### Crystals of space group Im-3m with a desired degree of spin polarisation near the Fermi level

Using GPAW with PBEsol, we screen 10 crystals of space group Im-3m one by one for a degree of spin polarisation near the Fermi level of 73.7 % within 2.0 %. From earlier calculations, the candidates have the following mean nearest-neighbour distances:

| candidate | mean nearest-neighbour distance (Å) |
|---|---|
| Ni7Ru | 2.4236 |
| Ti3Ru5 | 2.6326 |
| Fe7Ru | 2.4652 |
| Co7Ru | 2.4412 |
| Ti3Fe5 | 2.5010 |
| Co3Cu5 | 2.4318 |
| FeMo7 | 2.6813 |
| Ti3Co5 | 2.4925 |
| Fe7W | 2.4686 |
| Al5Co3 | 2.5158 |

Among crystals of space group Im-3m, a larger mean nearest-neighbour distance has mostly gone with a lower degree of spin polarisation near the Fermi level in earlier results, and this guides the search.

First, Ti3Co5 is calculated: 57.8 %.

Too low. A smaller mean nearest-neighbour distance is needed, so Co7Ru (mean nearest-neighbour distance 2.4412 Å) is calculated, giving 75.1 %.

This is the crystal sought, found after two runs.